Out of 12 crystals of space group I-42d, I looked for one with a lattice thermal conductivity at 300 K of 11 W/(m K), within 2 W/(m K). Each candidate was calculated in turn using PBEsol in VASP 6.6.1. For each of the candidates, the Debye temperature is known from previous calculations. These values are given below.

| candidate | elastic Debye temperature (K) |
|---|---|
| SiS2 | 339 |
| CdSiP2 | 382 |
| GeSe2 | 169 |
| InBN2 | 671 |
| CuPN2 | 693 |
| ScInN2 | 394 |
| MgGeN2 | 619 |
| ZnBeS2 | 483 |
| In2BiAs | 180 |
| ZnGeN2 | 593 |
| MgCdTe2 | 168 |
| SnS2 | 153 |

In earlier results for crystals of space group I-42d, the Debye temperature and the lattice thermal conductivity at 300 K mostly rise together, with a higher Debye temperature going with a higher lattice thermal conductivity at 300 K, and this guided the choice.

I began with ZnGeN2, which gives 64 W/(m K).

The value is above the target, so the next candidate has a lower Debye temperature. This is SnS2 (153 K), which gives 1 W/(m K).

Based on a straight line through the last two results, the Debye temperature needed is about 223 K. The closest remaining candidate is In2BiAs (180 K), giving 4 W/(m K).

Since the result is too low, I moved to SiS2, whose Debye temperature is higher at 339 K, and this gives 10 W/(m K).

Since this is within the tolerance, the search ended here with the crystal that was being looked for, having needed four runs.